### A target band gap among crystals of space group I-4

Using VASP 6.6.1 with r2SCAN, we calculate the band gap of 12 crystals of space group I-4 one at a time until one comes within 0.200 eV of 4.581 eV. From earlier calculations, we have the following values of volume per atom for the candidates.

| candidate | volume per atom (Å³) |
|---|---|
| ZnAgSbO4 | 16.2 |
| YScGa2N4 | 13.7 |
| AlPS4 | 22.7 |
| Li2ZnSnS4 | 21.3 |
| ZnAu2SnS4 | 22.5 |
| BaCaWPbO6 | 14.5 |
| LaScNb2O8 | 12.5 |
| Si9Pb | 21.6 |
| SrCaTaGaO6 | 12.0 |
| BaSrZrSnO6 | 14.1 |
| Cu2HgGeTe4 | 28.8 |
| MgHg4Te4Se | 33.9 |

Among crystals of space group I-4, earlier results indicate that the volume per atom and the band gap tend to move in opposite directions. This is used to guide the choice.

Starting with YScGa2N4, the calculation gives 2.924 eV.

The value falls short, so we move to SrCaTaGaO6, with a smaller volume per atom of 12.0 Å³, and obtain 4.716 eV.

That makes it the crystal the search was after, and it ends after two runs.